# Volume per atom of Zr5CN4 (C2/m) as a function of biaxial strain in the (100) plane

The aim is to find the biaxial strain in the (100) plane at which the volume per atom of Zr5CN4 (C2/m) reaches 12.63 Å³, within 0.03 Å³. Calculations with r2SCAN in VASP are used to answer this. Because the runs were restricted to 0, +1, +2 and +3 %, intermediate settings are not considered here.

Starting at +1 %, the calculation returns 12.45 Å³.

Given that stretching a crystal usually gives it more volume, and that the present value is too low, the setting +2 % follows. Its result is 12.62 Å³. Since the target of 12.63 Å³ is met within the tolerance, the search stops here.